### Finding the thickness of a film with (100) faces that gives AlInP2 (P-4m2) a target minimum direct gap

The goal is a minimum direct gap of 1.03 eV, within 0.04 eV, for AlInP2 (P-4m2), and the setting we vary is the thickness of a film with (100) faces. All runs use r2SCAN in VASP. The calculations can only be carried out at 6, 10, 14 and 18 Å, so the answer has to come from among these settings.

The first run, at 18 Å, gives 1.85 eV.

Since the extreme setting we began with gave a value that was too high, the search could only proceed in one direction. Running 10 Å next gave 1.67 eV.

The last step went the right way but not far enough, so the next run goes further, to 6 Å. It gives 1.01 eV.

This lies within the tolerance of the target, so the search ends here, after three runs.

Below, each run mentioned in the text appears once, in the same order as it was made.

```
thickness (Å)  minimum direct gap (eV)
18                                1.85
10                                1.67
6                                 1.01
```